Searching crystals of three elements for a target density

The question here is which of the 9 crystals of three elements comes to a density of 9.94 g/cm³, to within 0.20 g/cm³. Calculations are done one candidate at a time, with PBE in GPAW. The candidates and their previously known mean atomic mass are listed here.

\begin{tabular}{lrr}
\hline
candidate & structure & mean atomic mass (u) \\
\hline
MnGeSn & P4/nmm & 82.09 \\
GaAgSi & half-Heusler & 68.56 \\
NbAlC2 & P4/mmm & 35.98 \\
NaMnAs & P4/nmm & 50.95 \\
Al2CuAg & P-6m2 & 56.34 \\
ZrHf3C4 & Pm-3m & 84.34 \\
MgCu2S2 & P-4m2 & 43.10 \\
Nb3Co12Mo & P4/mmm & 67.62 \\
Mn2ZnAu & P4/mmm & 93.06 \\
\hline
\end{tabular}

The choice was guided by earlier results for crystals of three elements: where the mean atomic mass is higher, the density is mostly higher as well. First candidate: Nb3Co12Mo, 9.45 g/cm³. Too low. Moving to a higher mean atomic mass, the search takes GaAgSi, at 68.56 u, which returns 5.95 g/cm³. The result for GaAgSi moved away from the target, against the rule of thumb, so mean atomic mass does not decide the matter on its own. The search continues. To bring the value up, a candidate with a higher mean atomic mass is needed. Mn2ZnAu, whose mean atomic mass is 93.06 u, gives 10.02 g/cm³. As this is close enough to the target of 9.94 g/cm³, no further crystals were examined.